### Finding the biaxial strain in the (001) plane that gives YSc2InN4 (Pmm2) a chosen volume per atom

Using PBEsol in Quantum ESPRESSO 7.5, we look for the biaxial strain in the (001) plane that brings the volume per atom of YSc2InN4 (Pmm2) to 11.93 Å³, within 0.04 Å³. Keep in mind that the settings are fixed in advance. Only -2, -1, 0, +1 and +2 % can be used.

The search begins with a run at +2 %, which gives 12.67 Å³. To correct a value that is too high, we use the fact that stretching a crystal usually gives it more volume. This leads to 0 %, and the run gives 12.30 Å³. Following a straight line through the last two points, the target should lie near -2.0 %. So the next run is at -2 %, the closest setting, and gives 11.96 Å³. With this result close enough to 11.93 Å³, the search ends after three runs.